The aim is to find the strain along [001] under uniaxial stress that brings the transverse strain of Zr2CoSi2 (C2/m) to 0.6 % with a tolerance of 0.1 %. Calculations are carried out at the SevenNet-0 level in SevenNet. The settings considered here are limited to -1.5, -0.75, +0.75 and +1.5 %.

The search begins at +0.75 %, where the value is -0.3 %. The present value is too low. Because a crystal that is stretched in one direction usually shrinks across it, the appropriate next setting is -0.75 %, and this yields 0.3 %. From a linear estimate through the last two points, the target should lie at roughly -1.50 %. At -1.5 %, the closest available setting, we obtain 0.6 %. Agreement with 0.6 % is thus achieved within the tolerance, concluding the search after three runs.